The question is which of 11 films that contain arsenic has an electron affinity within 0.09 eV of 3.86 eV. Calculations with WC in SIESTA are made for one candidate after another. Structural relaxation preceded these calculations and was done with PBEsol.

Earlier calculations provide the band gap of the candidates. The following table summarises them.

```
candidate	crystal structure	film	band gap (eV)
AlAs(11-20)	wurtzite	12.0 Å	1.58
In2AsN(110)	–	9 Å, N at the surface	0.21
BaCdAsF(100)	P4/nmm	8.8 Å	1.17
In3SbAsP(010)	Cm	6.5 Å	0.36
Al4GaAs2P3(11-20)	R3m	5.9 Å	0.27
TiRhAs(110)	–	8 Å, As at the surface	0.17
InAs(10-10)	wurtzite	3.7 Å	1.51
GaAgAsBr(010)	Cc	4.2 Å	2.23
MgSiAs2(110)	I-42d	6.3 Å	0.39
NaSrAs(10-10)	P-62m	20.2 Å	0.70
GaAs(11-20)	wurtzite	4.0 Å	1.81
```

Among films that contain arsenic, a larger band gap mostly goes with a smaller electron affinity, as earlier results show. The search uses this to choose the next candidate.

The search starts with GaAs(11-20), which gives 3.66 eV. Being below the target, this calls for a candidate with a smaller band gap. AlAs(11-20), at 1.58 eV, gives 3.78 eV. The target was 3.86 eV, and this result lies within the tolerance. This crystal is therefore the one that was sought.